We searched for the pressure at which Sc2AlGaO6 (P-6m2) had a lattice parameter c of 11.46 Å, allowing a deviation of 0.02 Å. All runs used PET-OMAD-S in UPET. We could only run calculations at 0, 4, 8, 12 and 16 GPa, so we limited the search to these settings.

We began with a run at 0 GPa, which gave 11.63 Å. At this point the value was too high. We knew that pressure usually shortens the lattice parameters, so we chose 4 GPa as the next setting, on the side that this pointed to. It gave 11.54 Å. A linear estimate from the last two runs put the target near 7.6 GPa. We used 8 GPa, the closest setting we could take, and obtained 11.46 Å. That result fell within the tolerance of the target, and we ended the search after three runs.